For Nb5C2N3 (R-3m) we seek the pressure that brings its lattice parameter c to 38.32 Å, allowing a tolerance of 0.02 Å. The calculations are run with PBEsol in VASP 6.6.1. Runs are available at 0, 2, 4 and 8 GPa only, so the answer must be sought among these settings.

Starting at 0 GPa, the result is 38.37 Å. Our value is too high at this stage. Since pressure usually shortens the lattice parameters, the next setting to try is 2 GPa, and it gives 38.29 Å. No available setting meets the tolerance. The target, 38.32 Å, falls between the results at the neighbouring settings 0 GPa and 2 GPa, and the nearer of them is 2 GPa, giving 38.29 Å. Interpolating linearly between the two, we would reach the target at roughly 1.2 GPa.